## Finding the biaxial strain in the (001) plane that gives Ni2PdIrSi2Ge2 (Pm) a chosen density

The goal is to find the biaxial strain in the (001) plane that gives Ni2PdIrSi2Ge2 (Pm) a density of 9.01 g/cm³, within 0.01 g/cm³. Calculations with PET-OMat-S in UPET 0.3.1 are used for this. The calculations can only be done at -1.5, -0.75, 0, +0.75 and +1.5 %.

I started at 0 %. This gives 8.94 g/cm³. So far the result is too low. Since stretching a crystal usually lowers its density, the next setting should be -0.75 %. The run with -0.75 % gives 9.00 g/cm³. The target of 9.01 g/cm³ is met within the tolerance. The search took two runs.